## Picking a crystal by its band gap: a look at crystals that contain indium

Here the goal is a band gap of 1.84 eV, to within 0.10 eV, and the candidates are 12 crystals that contain indium. Using HSE06 in the unnamed plane-wave code, we calculate them one at a time. These calculations start from structures that had already been relaxed with another method, PBE. Each candidate's mean atomic mass is known in advance, as the table shows:

| candidate | mean atomic mass (u) |
|---|---|
| AgInTe2 (I-42d) | 119.47 |
| Ga2InAs2N (P3m1) | 69.69 |
| AlIn2N3 (P6_3mc) | 49.77 |
| Zn4GaInO7 (P6_3/mmc) | 42.93 |
| Sc3InN4 (Pm-3m) | 38.21 |
| InBSb2 (P-4m2) | 92.29 |
| ScInO3 (R3c) | 41.55 |
| Ga3InO6 (R-3) | 42.00 |
| KInP2S7 (C2) | 40.03 |
| Ga2InN3 (P6_3mc) | 49.38 |
| AlIn2P3 (P3m1) | 58.26 |
| In2Te3 (Imm2) | 122.49 |

Past results for crystals that contain indium point the way, since a higher mean atomic mass in these crystals has mostly come with a smaller band gap.

Our first calculation, for ScInO3, gives 4.18 eV.

The value lies above the target. A crystal with a higher mean atomic mass should help, so InBSb2 (92.29 u) is next, giving 0.00 eV.

Drawing a straight line through the last two points suggests a mean atomic mass of roughly 69.95 u. The nearest remaining candidate is Ga2InAs2N (69.69 u), which gives 0.00 eV.

That falls short of the target, which points to a lower mean atomic mass. The choice is Ga3InO6, with a mean atomic mass of 42.00 u, and it comes out at 3.44 eV.

A straight line through the last two results puts the target at a mean atomic mass of about 54.88 u. Of the crystals left, AlIn2P3 comes closest, at 58.26 u, and it gives 1.82 eV.

This is the crystal we were looking for.